Let us find the share of Se replaced by Bi at which ZrTiSe4 (P2/m) reaches a density of states near the Fermi level of 0.40 states/eV per atom, to within 0.01 states/eV per atom. We try settings one at a time, calculating each with Quantum ESPRESSO 7.5 at the vdW-DF3-opt2 level. The atomic positions and cell shapes were taken from a relaxation with r2SCAN+D3(BJ). Keep in mind that results can be obtained for 0, 6.25, 12.5 and 25 % only, so those are the settings we can check.

At 12.5 %, the first calculation gives 0.45 states/eV per atom. Too high so far. To see which way the value moves, we make a second run at 25 %, which gives 0.57 states/eV per atom. The last two runs define a straight line that meets the target at around 7.3 %. At 6.25 %, the closest setting, we get 0.40 states/eV per atom. That is within the tolerance of the target, so no further runs are needed.

Here is the complete list of runs, in the order in which they were done.

| share replaced (%) | DOS within 0.4 eV of the Fermi level (states/eV per atom) |
|---|---|
| 12.5 | 0.45 |
| 25 | 0.57 |
| 6.25 | 0.40 |